Which of 11 crystals that contain oxygen has a minimum direct gap of 3.369 eV, within 0.100 eV? We answer this by calculating the minimum direct gap of one candidate after another with mBJ in VASP. The geometries entering these calculations had been relaxed with r2SCAN. The candidates and their known mean atomic mass are as follows.

```
candidate  structure  mean atomic mass (u)
Ba2HfTiO6      Fm-3m                 59.70
SiCO4         I4_1md                 17.35
MgHg2O3         P3m1                 78.91
ZrGe3O8         C2/m                 36.43
Mg4Cd3O7        Imm2                 39.03
ScTaPb2O6       Pmm2                 73.63
La2ScAlO6       C2/m                 44.58
Au2O3           Fdd2                 88.39
Si3GeO8         Pmmm                 23.74
CaHgSO        P6_3mc                 72.18
Li7VO6            R3                 13.97
```

Earlier results for crystals that contain oxygen link a higher mean atomic mass to a smaller minimum direct gap in most cases, and the candidates are chosen accordingly. For CaHgSO, the first candidate, the minimum direct gap comes out as 2.062 eV. The value is too low. We therefore turn to Ba2HfTiO6, whose mean atomic mass is lower at 59.70 u, and obtain 3.428 eV. With a result matching 3.369 eV, this crystal is the one sought, identified after two runs.